Search over thickness of a film with (101) faces for a target electron affinity in BeO (P4_2/mnm)

At which thickness of a film with (101) faces does the electron affinity of BeO (P4_2/mnm) reach 1.61 eV, within 0.01 eV? Calculations with SOGGA in VASP answer this question. Runs are restricted to 4.6, 7, 9.3 and 11.6 Å, and no intermediate settings can be computed.

A first run at 7 Å results in 1.72 eV. The result exceeds the target. To find which way to move, a second run is made at 4.6 Å, with 1.83 eV. As the last step led away from the target, 11.6 Å is tried next, giving 1.61 eV. This lies within the tolerance, and the search ends here.

In the table that follows, each run is given in the order in which it was performed.

| thickness (Å) | electron affinity (eV) |
|---|---|
| 7 | 1.72 |
| 4.6 | 1.83 |
| 11.6 | 1.61 |